From a set of 12 crystals of space group Cmmm, a crystal with a formation energy of -0.62 eV/atom is sought, with a tolerance of 0.10 eV/atom. The formation energy is computed for one candidate at a time using PBEsol in GPAW 26.7.0. For all candidates, the mean atomic mass is available in advance. The values are as follows.

\begin{tabular}{lr}
\hline
candidate & mean atomic mass (u) \\
\hline
Zr2NbRuN4 & 54.06 \\
MgCdF4 & 35.45 \\
TaAl2 & 78.30 \\
HfTi4Ta2VSi8 & 62.97 \\
NbSnS4 & 56.64 \\
TiAl6Mo & 38.21 \\
YNiSi3 & 46.37 \\
Mg3ZnF8 & 24.19 \\
BaPt3O6 & 81.86 \\
Zr2W & 122.10 \\
NbWMo2 & 117.16 \\
CeLuMgGe2 & 96.93 \\
\hline
\end{tabular}

For crystals of space group Cmmm, previous results indicate that the formation energy is mostly higher where the mean atomic mass is higher. The next candidate is chosen on this basis.

Starting with Zr2NbRuN4, the result obtained is -1.08 eV/atom. This is too low, so a crystal with a higher mean atomic mass is chosen next: TaAl2, with a mean atomic mass of 78.30 u. It gives -0.22 eV/atom. A linear estimate from the two most recent results puts the target near a mean atomic mass of 67.03 u. The nearest remaining candidate is HfTi4Ta2VSi8 (62.97 u), which yields -0.48 eV/atom. A straight line through the last two results places the target at a mean atomic mass of about 54.72 u. Of the remaining candidates, NbSnS4 comes closest, at 56.64 u, and gives -0.60 eV/atom. This is the crystal that was sought, and the search concludes here.